At which biaxial strain in the (0001) plane does the mean nearest-neighbour distance of CuAuSn2 (P3m1) come to 2.717 Å, within 0.001 Å? I tried to answer this with CHGNet 0.3.0 calculations in the chgnet package. The settings available to me were limited to -3.6, -2.4, -1.2 and 0 %.

My first run, at 0 %, gives 2.697 Å. Because I had started at an extreme setting and fallen short, there was only one direction left to go. I moved to -2.4 % and obtained 2.717 Å. That result lies within the tolerance, so two runs were all it took.